Out of 8 crystals of space group P3m1, which one comes to an effective hole mass of 0.374 mₑ, within 0.040 mₑ? We check the candidates one after another with PBE+D4 in VASP. We can start from earlier results, which give the following values of minimum direct gap for the candidates.

<table>
<tr><th>candidate</th><th>minimum direct gap (eV)</th></tr>
<tr><td>Ga3InSe2S2</td><td>0.9</td></tr>
<tr><td>Ga3InTe2Se2</td><td>0.3</td></tr>
<tr><td>Zn2BrCl3</td><td>3.2</td></tr>
<tr><td>Ga3InS4</td><td>1.3</td></tr>
<tr><td>Ca2BrCl3</td><td>5.3</td></tr>
<tr><td>Ga3InSe4</td><td>0.6</td></tr>
<tr><td>Cd2BrCl3</td><td>2.9</td></tr>
<tr><td>Mg2BrCl3</td><td>4.6</td></tr>
</table>

For crystals of space group P3m1, earlier results show that minimum direct gap and effective hole mass tend to rise together: a larger minimum direct gap mostly means a larger effective hole mass. We use this to pick the next candidate.

1. The first candidate is Zn2BrCl3, with an effective hole mass of 0.816 mₑ.
2. The result is above the target, so we turn to a crystal with a smaller minimum direct gap, namely Ga3InS4 (1.3 eV), which gives 0.360 mₑ.

With this result, the search is over: this is the crystal we wanted, found after two runs.